**Finding the biaxial strain in the (100) plane at which CeCu2SiGe (I4mm) reaches a wanted volume per atom**

I want the biaxial strain in the (100) plane at which CeCu2SiGe (I4mm) has a volume per atom of 16.625 Å³, to within 0.040 Å³. To find it, I run PBEsol calculations in the unnamed plane-wave code. The settings available to me are -1.6, -0.8, 0, +0.8 and +1.6 %, and nothing in between.

Starting at 0 %, I get 16.285 Å³.

The result is too low. I know that stretching a crystal usually gives it more volume, so the next setting is +0.8 %. It gives 16.463 Å³.

The straight line through the last two runs crosses the target at about +1.53 %. I therefore calculate at +1.6 %, the nearest setting, which yields 16.640 Å³.

With this I have met the target of 16.625 Å³ after three runs.